At which biaxial strain in the (001) plane does the band gap of SiGeSn2O8 (Immm) reach 2.89 eV, within 0.06 eV? Calculations with PBE0@PBE in GPAW answer this. The structures come from an earlier relaxation with PBE. The choice of setting is limited to 0, +1, +2 and +3 %.

The first run is at 0 %. It gives 3.61 eV.

Run one used an end setting and came out too high. That leaves settings on one side only. Next is +2 %, which gives 3.04 eV.

The last step went the right way, but not far enough. The next run is at +3 %, further on. It gives 2.76 eV.

No available setting hits 2.89 eV. It lies between the results for +2 % and +3 %, and both are outside the tolerance. The best is +3 %, with 2.76 eV. A straight line between the two results gives about +2.5 %.